At what pressure does the c-axis product of resistivity and mean free path of Ta2C (CdI2 type) reach 19.880 ×10⁻¹⁶ Ω m², within 0.009 ×10⁻¹⁶ Ω m²? Calculations with PBEsol in VASP 6.6.1 answer this question. The settings open to calculation are 0, 3, 6 and 9 GPa.

The first run, at 0 GPa, gives 19.957 ×10⁻¹⁶ Ω m². The opening run sat at one end of the range of settings. Its value is too high. This leaves only the settings on one side. The search continues with 3 GPa, which yields 19.926 ×10⁻¹⁶ Ω m².

A further step in the same direction is needed. The run at 6 GPa gives 19.882 ×10⁻¹⁶ Ω m². This value is close enough to the target of 19.880 ×10⁻¹⁶ Ω m². No further run is needed.